### Share of V replaced by Hf required for a target mean nearest-neighbour distance of VCo (CsCl type)

Target: a mean nearest-neighbour distance of 2.539 Å for VCo (CsCl type), within 0.010 Å, set by share of V replaced by Hf. Runs use PBEsol in the unnamed code. The choice of setting is restricted to 0, 25, 50, 75 and 100 %.

The search begins at 75 %, giving 2.653 Å. This is too high, and one run does not show which way to go, so a second run follows at 50 %. It gives 2.597 Å. By a straight line through the last two results, the target lies at about 24 %. Run at the nearest setting, 25 %: 2.538 Å. This meets the target within the tolerance, and no further runs are needed.